The task is to find the biaxial strain in the (001) plane at which SiGeO4 (P2_1) has an in-plane stress of 0.78 GPa, to within 0.08 GPa. Calculations with PBE, performed in VASP, provide the answer. Runs are available at -1.5, -0.75, +0.75 and +1.5 % and at no other settings.

At -0.75 %, the calculation yields -0.39 GPa. The value obtained so far is too low. Since more stretching needs more tensile stress, the next run uses +0.75 %, which gives 0.37 GPa. The last two runs suggest, by a linear estimate, a setting of about +1.56 %. The closest one available is +1.5 %, and it yields 0.75 GPa. This result lies within the tolerance of the target, and the search ends here.